We look for a crystal among 11 crystals that contain oxygen whose effective electron mass is 0.73 mₑ, to within 0.06 mₑ. Candidates are calculated one by one with AM05 in SIESTA. The atomic positions and cell shapes were taken from a prior relaxation with r2SCAN.

We already have the band gap of every candidate from earlier calculations. These values are:

| candidate | band gap (eV) |
|---|---|
| SnSiO4 (P6_3mc) | 2.9 |
| AlInO3 (Imma) | 1.8 |
| ZrO2 (fluorite) | 3.2 |
| Sr2NbAlO6 (P4/mmm) | 0.4 |
| LaYAl2O6 (I-42m) | 3.6 |
| ZrSi2GeO8 (P3m1) | 4.6 |
| BaHfAs2O8 (P-3m1) | 3.8 |
| Cs2SrV4O12 (P4/mmm) | 2.6 |
| LuTaO4 (P2/c) | 4.0 |
| LaLuMgO4 (Aem2) | 3.9 |
| SrTa2Bi2O9 (I4/mmm) | 2.0 |

We rely on a trend seen in earlier results for crystals that contain oxygen. Those with a larger band gap mostly have a larger effective electron mass.

We start with SnSiO4. Its effective electron mass is 0.53 mₑ.

The value lies below the target. The next candidate, ZrO2, has a larger band gap of 3.2 eV and yields 0.76 mₑ.

So this is the crystal that was looked for, and no further candidates need to be checked.